Exercise: which of 14 crystals of space group R3m has a maximum zone-centre phonon frequency without LO shift of 288.4 cm⁻¹, within 20.0 cm⁻¹? The maximum zone-centre phonon frequency without LO shift is calculated with PBE in SIESTA, one candidate at a time.

We already know the bulk modulus of every candidate from earlier calculations. The values are as follows.

| candidate | bulk modulus (GPa) |
|---|---|
| Al2PN | 107.5 |
| B2PN | 206.8 |
| ZnGeN2 | 150.4 |
| CuAgBr2 | 33.3 |
| Al2AsP | 73.1 |
| AlInAs2 | 58.1 |
| Zn4CdSe4S | 55.8 |
| MgGeN2 | 123.6 |
| ZnCd4TeSe4 | 44.5 |
| AlInP2 | 68.7 |
| CdHgS2 | 52.6 |
| ZnCuSe2 | 55.1 |
| ZnSiSb2 | 46.4 |
| VNiF | 82.0 |

Earlier results for crystals of space group R3m show that those with a higher bulk modulus mostly have a higher maximum zone-centre phonon frequency without LO shift. We use this to choose the next candidate.

For Zn4CdSe4S, the first candidate, we get 318.3 cm⁻¹. We are too high. A crystal with a lower bulk modulus should help. CdHgS2 has 52.6 GPa and gives 280.8 cm⁻¹. This matches the target of 288.4 cm⁻¹, so this crystal is the answer.